We look for a transverse speed of sound of 2.901 km/s, within 0.080 km/s, among 15 crystals that contain phosphorus. Each candidate is calculated separately. The method is r2SCAN, the unnamed program. For each candidate, earlier calculations provide the mean nearest-neighbour distance. The following table collects them.

```
candidate          mean nearest-neighbour distance (Å)
GaIn2P3 (P3m1)                                    2.46
ZnSnAsP (Cc)                                      2.44
AlB2SbAsP (Cm)                                    2.15
Al2Ga2AsP3 (Fmm2)                                 2.38
In3AsPN (P3m1)                                    2.38
In2SbP (P-4m2)                                    2.66
Ga4SbAsP2 (Pm)                                    2.41
Al5AsP3N (Imm2)                                   2.26
W2P3N (Cm)                                        2.04
NbPO5 (P4/nmm)                                    1.59
Ta2NbP3 (P-3m1)                                   2.52
Al5AsP4 (I-4)                                     2.38
Ga2SbP (Pmc2_1)                                   2.44
NaScZn4P4 (P2/m)                                  2.45
Na3P (ReO3 type)                                  2.74
```

Among crystals that contain phosphorus, a larger mean nearest-neighbour distance mostly goes with a lower transverse speed of sound. Earlier results show this. It guides our choice. We start with Al2Ga2AsP3. The result is 3.824 km/s. This lies above the target. So we move to a larger mean nearest-neighbour distance. Na3P has 2.74 Å and gives 2.606 km/s. The straight line through the last two results reaches the target at a mean nearest-neighbour distance of about 2.65 Å, and In2SbP (2.66 Å) is closest among those left. It gives 2.259 km/s. The rule of thumb did not work for In2SbP. Its result lies further from the target. The mean nearest-neighbour distance is only part of the story. We go on. To raise the value, a candidate with a smaller mean nearest-neighbour distance was selected. Ga4SbAsP2, with 2.41 Å, gave 3.107 km/s. A linear estimate through the two most recent results gives a mean nearest-neighbour distance of about 2.47 Å. Of the candidates still available, GaIn2P3 lies nearest at 2.46 Å, and its result is 2.936 km/s. This is the crystal we want. It took five runs to find it.